This part records a search among 9 sheets that contain aluminium for an in-plane Young's modulus of 52.7 N/m, within 1.0 N/m. Each candidate was calculated on its own with PET-OMat-S+D3(BJ) in UPET 0.3.1.

The table below lists the mean nearest-neighbour distance of each candidate, taken from earlier calculations.

| candidate | mean nearest-neighbour distance (Å) |
|---|---|
| AlBP2 | 1.967 |
| AlGaTe2 | 2.581 |
| AlP | 2.266 |
| Al3BP4 | 2.061 |
| AlB3P4 | 1.915 |
| Al2SeS | 2.387 |
| AlInTe2 | 2.711 |
| Al6TeSe3S2 | 2.421 |
| Al3GaIn2Te6 | 2.639 |

I chose candidates using a trend from earlier results for sheets that contain aluminium. Within this group, a larger mean nearest-neighbour distance is mostly accompanied by a lower in-plane Young's modulus. The search began with Al2SeS, which gave an in-plane Young's modulus of 74.4 N/m. That is too high, so I moved to a crystal with a larger mean nearest-neighbour distance: AlInTe2, at 2.711 Å. It gave 47.3 N/m. A straight line through the last two results puts the target at a mean nearest-neighbour distance of about 2.646 Å. Of the candidates left, Al3GaIn2Te6 comes nearest with 2.639 Å, and it gave 49.4 N/m. The last two results place the target at a mean nearest-neighbour distance of about 2.526 Å on a straight line. Nearest among the remaining crystals is AlGaTe2 (2.581 Å), which gave 57.3 N/m. After four runs, I stopped the search without a match. Judging from the results so far and the rule that guided the search, the wanted crystal should have a mean nearest-neighbour distance between 2.581 Å and 2.639 Å, but none of the untried candidates lies in that range. The closest result was that of Al3GaIn2Te6, at 49.4 N/m.